At which pressure does the band gap of ScAlBi2O6 (P4/mmm) reach 1.345 eV, within 0.020 eV? Calculations with r2SCAN in VASP answer this. Only the values 0, 4, 8 and 16 GPa can be sampled in the calculations.

The first run, at 0 GPa, gives 1.265 eV.
Run one used the outermost setting, and the value came out too low. The remaining settings are all on one side. The search moved to 4 GPa. This run gave 1.355 eV.
The result is within the tolerance, so the search stops. In total we made two runs.